At which biaxial strain in the (001) plane does the minimum optical phonon frequency of Si7Ge (P-43m) come to 99.0 cm⁻¹, within 0.6 cm⁻¹? Calculations with LDA in GPAW are used to answer this. The available settings are limited to -2.25, -1.5, -0.75 and 0 %.

The search begins at 0 %, which gives 111.4 cm⁻¹. The first run used the setting at one end of the range. Its value was too high. Only settings on one side are left, so -1.5 % is next. It gives 105.1 cm⁻¹. The previous step did not go far enough, so -2.25 % is tried next, with the result 98.9 cm⁻¹. The value falls inside the tolerance, which ends the search.